At which biaxial strain in the (0001) plane does the maximum zone-centre phonon frequency without LO shift of BaAlGe (P-6m2) come to 306.7 cm⁻¹, within 2.0 cm⁻¹? We settle this by calculations with PBE in VASP. Calculations are available only at the following settings: 0, +0.75, +1.5 and +2.25 %.

The first run, at 0 %, gives 328.3 cm⁻¹. Starting at the limit of the range, the first run gave too high a value. The remaining settings all lie on one side of it. Of these, +0.75 % comes next. Its run gives 317.4 cm⁻¹. From a linear estimate based on the last two runs, the target should be reached near +1.49 %. The closest setting we can use is +1.5 %, and it yields 306.6 cm⁻¹. With that, the target is met within the tolerance, and the search ends.